Locating a crystal of a given minimum direct gap among crystals that contain zinc

The target is a minimum direct gap of 1.680 eV, within 0.100 eV, among 15 crystals that contain zinc. We evaluate the candidates singly with LDA in FLEUR MaX-R8.1. The crystal structures stem from an earlier PBE relaxation. For every candidate, we know the mean atomic mass in advance, as the table shows.

| candidate | structure | mean atomic mass (u) |
|---|---|---|
| Zn3CdTe4 | P3m1 | 102 |
| KNaZn2F6 | Fm-3m | 31 |
| ZnTe | P6_3mc | 96 |
| ZnGeN2 | Pna2_1 | 42 |
| Li2ZnO2 | P2_1/c | 22 |
| ZnF2 | Pbcn | 34 |
| MgZnCd2Te4 | Cm | 103 |
| ZnSiN2 | P3m1 | 30 |
| MgZn4O5 | R3m | 37 |
| MgZnO2 | P-6m2 | 30 |
| ZnHg2Te3 | C2 | 142 |
| ZnO | P4_2/mnm | 41 |
| Mg3Zn2O5 | Immm | 28 |
| ZnCdTe2 | R3m | 108 |
| MgZnPbS3 | Imm2 | 66 |

Earlier results for crystals that contain zinc show that those with a higher mean atomic mass mostly have a smaller minimum direct gap. This guides the choice of candidates.

1. We begin with Mg3Zn2O5, which gives 2.743 eV.
2. Since the value lies above the target, we choose a higher mean atomic mass and calculate MgZnPbS3 (66 u), which gives 1.620 eV.

That matches the target of 1.680 eV, and the search stops after two runs.